### Searching among crystals of four elements for a crystal with a set effective electron mass

Using TASK in VASP, I calculate the effective electron mass of 12 crystals of four elements one at a time until one reaches 0.692 mₑ within 0.030 mₑ. The geometries come from a prior relaxation carried out with r2SCAN.

The table gives the minimum direct gap of each candidate, taken from earlier calculations.

| candidate | minimum direct gap (eV) |
|---|---|
| ZrHf2GeO8 (C2/m) | 3.8 |
| AlGa3Sb2As2 (Cmm2) | 1.0 |
| TiMnAlPt (F-43m) | 0.7 |
| Al5Ga3Sb4As4 (Cm) | 0.7 |
| MgCd2Se2S (P3m1) | 2.1 |
| GaInAg2O4 (P-3m1) | 2.3 |
| ScZnCuSe3 (Cm) | 1.7 |
| CuSiBiS (R3m) | 1.2 |
| Sc2AlIn2N5 (R3m) | 2.4 |
| AlGa2InSb4 (P3m1) | 0.6 |
| Sc2In2BN5 (R3m) | 2.2 |
| Al5As2PN2 (R3m) | 0.4 |

Among crystals of four elements, a larger minimum direct gap has mostly gone with a larger effective electron mass in earlier results, and this guides my choice. The search begins with GaInAg2O4. Its effective electron mass is 0.347 mₑ. That is too low, so I take a crystal with a larger minimum direct gap next: ZrHf2GeO8, whose minimum direct gap is 3.8 eV. It gives 0.682 mₑ. The result lies within the tolerance, so this crystal is the one sought.